### Determination of the biaxial strain in the (110) plane that gave HfAl8Co4 (I4/mmm) the wanted volume per atom

At which biaxial strain in the (110) plane does the volume per atom of HfAl8Co4 (I4/mmm) come to 14.38 Å³, within 0.05 Å³? MACE-MPA-0 calculations in MACE were used to find out. The available runs covered 0, +1.5, +3 and +4.5 %, and nothing in between or beyond.

The search started at 0 %, which gave 13.75 Å³. It was known that stretching a crystal usually gives it more volume. As the current value was too low, the search moved to +1.5 %, which gave 14.05 Å³. By linear estimate from the two latest runs, the target lay near +3.1 %. The next run used +3 % and gave 14.35 Å³. That value lay within the tolerance, and the search was closed.